## Adjusting the pressure to reach a target density in VGaO4 (Cmmm)

For VGaO4 (Cmmm), we want to find the pressure at which the density comes to 5.123 g/cm³, within 0.020 g/cm³. We answer this with calculations using SevenNet-l3i5 in SevenNet 0.13.0. To answer this, we work with a short list of settings: 0, 5, 10 and 15 GPa. No other settings can be used for the runs.

As a starting point we choose 0 GPa, and the calculation gives 4.966 g/cm³. The value so far is too low. We know that pressure raises the density, so the next setting should lie on the side this points to. We try 10 GPa, which gives 5.234 g/cm³.

The last two runs define a straight line, and that line reaches the target near 5.9 GPa. The closest setting on offer is 5 GPa. It gives 5.111 g/cm³. That result lies within the tolerance, and we can stop here. The search took three runs.